### Finding a chosen band gap among crystals that contain nitrogen

Target: a band gap of 6.81 eV, within 0.20 eV, for one of 14 crystals that contain nitrogen. Calculations are done one at a time with PBE0@PBE in GPAW. Structures used here were first relaxed at the PBEsol level. The mean atomic mass, already known, is listed for each candidate:

| candidate | structure | mean atomic mass (u) |
|---|---|---|
| AlN | NiAs type | 20.49 |
| Li4HN | I4_1/a | 7.13 |
| Y2InN3 | I4/mmm | 55.78 |
| NbNO | P2_1/c | 40.97 |
| MgZrAl4N6 | Cm | 25.62 |
| Ga3P2N | Cc | 47.52 |
| Al2GaN3 | P-3m1 | 27.62 |
| Si3N4 | P31c | 20.04 |
| Zr5SiN8 | F-43m | 42.59 |
| AlGaB2N4 | Cm | 21.79 |
| Zr3Ge3N8 | R3 | 43.12 |
| Al4N3F3 | C2 | 20.69 |
| Ga3AsN4 | P3m1 | 42.51 |
| Al5GaP3N3 | Cm | 28.30 |

Earlier results for crystals that contain nitrogen show that those with a higher mean atomic mass mostly have a smaller band gap. This guides the choice.

For Ga3P2N, taken first, the band gap is 2.61 eV. The result lies below the target. The next candidate therefore has a lower mean atomic mass: Si3N4, at 20.04 u, which gives 6.83 eV. Match found. The search ends with this crystal.